# A search among crystals of space group I-4 for a chosen formation energy

Among 12 crystals of space group I-4, a crystal with a formation energy of -0.740 eV/atom, within 0.100 eV/atom, was sought. Candidates were calculated one after another with PBEsol in VASP 6.6.1.

The table below lists the volume per atom of the candidates, as obtained in earlier calculations.

| candidate | volume per atom (Å³) |
|---|---|
| Ga4SbAsP2 | 22.59 |
| Si5SnN8 | 10.44 |
| ScInAg2S4 | 23.54 |
| CdAg2SiTe4 | 30.56 |
| Ca2WMoO8 | 12.82 |
| SrCaHfTaO6 | 12.84 |
| LiLaMo2O8 | 13.10 |
| Li2GaInTe4 | 30.88 |
| Mg2SiSnSb4 | 32.17 |
| GaInTe5 | 31.68 |
| MgGaInTe4 | 32.67 |
| BaZrHfPbO6 | 14.16 |

Among crystals of space group I-4, earlier results had shown that a larger volume per atom was mostly accompanied by a higher formation energy. I used this to choose the next candidate.

For the first candidate, Li2GaInTe4, the calculation gave a formation energy of -0.577 eV/atom. To bring the value down, the search moved to a smaller volume per atom: ScInAg2S4, with 23.54 Å³, gave -0.760 eV/atom. This crystal therefore matched the target of -0.740 eV/atom, and the search was complete after two runs.